The aim was to identify which of 14 crystals of space group Cmmm had a density of 9.423 g/cm³ within 0.300 g/cm³. Candidates were calculated one after the other with LDA in SIESTA 5.4.2. Each candidate is listed below together with its known mean atomic mass.

```
candidate	mean atomic mass (u)
CuPH4	16
CaZn4Cu	61
VInO4	38
AlW	105
AgMo	102
HfMo2N	96
CuBiH4	46
Si3GeO8	24
NbCrO4	35
Ta2AlGa	115
SiGe2SnO8	35
HfTi2Pb3O9	69
Al3Cu2Ir	67
TiRu4Mo3	92
```

Previous results on crystals of space group Cmmm showed the mean atomic mass and the density mostly rising together, those with a higher mean atomic mass having a higher density. This guided the search.

We began with CuBiH4, which gave 7.201 g/cm³. The result fell short of the target, so a candidate with a higher mean atomic mass was calculated next. For HfTi2Pb3O9, with 69 u, the result was 9.241 g/cm³. The search among crystals ended here, as this candidate matched the target within the tolerance.